Search among crystals that contain magnesium for a target elastic constant C12

Search over 11 crystals that contain magnesium for an elastic constant C12 of 43.3 GPa, within 3.0 GPa. Method: MACE-MPA-0. Program: MACE 0.3.16. One candidate per run.

Formation energy for each candidate, from earlier calculations:

| candidate | structure | formation energy (eV/atom) |
|---|---|---|
| MgGa2P2 | R-3m | -0.3914 |
| MgAlAu2 | P6_3/mmc | -0.4913 |
| Li2MgSi2O6 | R-3 | -2.4986 |
| MgHgC2O6 | R-3 | -1.6634 |
| MgZrBi2 | R-3m | -0.1569 |
| Mg2Pb3As3 | P4mm | 0.0064 |
| MgGa4CdO8 | R3m | -1.9997 |
| MgPd | CsCl type | -0.7398 |
| MgGeAs2 | I-42d | -0.2663 |
| MgSnPbS3 | P3m1 | -0.7335 |
| Mg2HgS3 | P3m1 | -0.9820 |

For crystals that contain magnesium, earlier results indicate that the elastic constant C12 is mostly lower where the formation energy is higher. The search uses this to decide which candidate to try.

MgSnPbS3 is calculated first. It gives 37.4 GPa. Below the target. A lower formation energy is needed, so Mg2HgS3 comes next, with -0.9820 eV/atom. Its result is 41.5 GPa. That matches 43.3 GPa. Search done after two runs.